## The lattice parameter a of Al4SbAs3 (R3m) as a function of pressure

The task is to find the pressure at which Al4SbAs3 (R3m) has a lattice parameter a of 4.0640 Å, to within 0.0060 Å. Calculations with r2SCAN, run in VASP, are used for this. The setting can take only the values 0, 2, 4 and 8 GPa, and each run uses one of these.

The search starts at 0 GPa. The result there is 4.1016 Å. The current value is too high, and pressure usually shortens the lattice parameters. Accordingly, 4 GPa is chosen next. It gives 4.0305 Å. From a linear estimate based on the last two runs, the target should be reached at roughly 2.1 GPa. The nearest available setting is 2 GPa, so the next run is made there. It gives 4.0640 Å. The result lies within the tolerance of the target value, and the search stops after three runs.